## Zn2CdO3 (Cmc2_1): choosing the biaxial strain in the (001) plane to obtain a given mean nearest-neighbour distance

The question is at which biaxial strain in the (001) plane the mean nearest-neighbour distance of Zn2CdO3 (Cmc2_1) reaches 2.056 Å, to within 0.001 Å. Calculations with the unnamed code at the PBE level are used to answer it. Calculations are, however, available only at 0, +1, +2 and +3 %, so the answer must be drawn from these settings alone.

A first calculation at 0 % produces 2.034 Å. +1 % is the setting taken next. The reasoning is straightforward: the value is at present too low, and stretching a crystal usually moves its atoms apart. At +1 % the calculation gives 2.041 Å. Drawing a straight line through the two most recent results, one expects the target at roughly +3.1 %. At +3 %, the nearest available setting, the value is 2.056 Å. As this is within the tolerance of the target, the search is complete, having required three runs in all.

The table that follows sets out all of these runs in the sequence in which they were performed.

| strain (%) | mean nearest-neighbour distance (Å) |
|---|---|
| 0 | 2.034 |
| 1 | 2.041 |
| 3 | 2.056 |